At what share of Se replaced by S does the electron affinity of BiSbTeSe2 (single layer) reach 4.88 eV, within 0.01 eV? Calculations with PBEsol in the unnamed code answer this. The choice of setting is limited to 0, 50, 75 and 100 %.

A first calculation at 50 % gives 4.80 eV. The value is too low, and one point gives no direction. A second run at 75 % gives 4.85 eV. By a linear estimate, the target lies at about 90 %. The closest available setting is 100 %, and it gives 4.88 eV. This meets the target, 4.88 eV, within the tolerance. The search took three runs.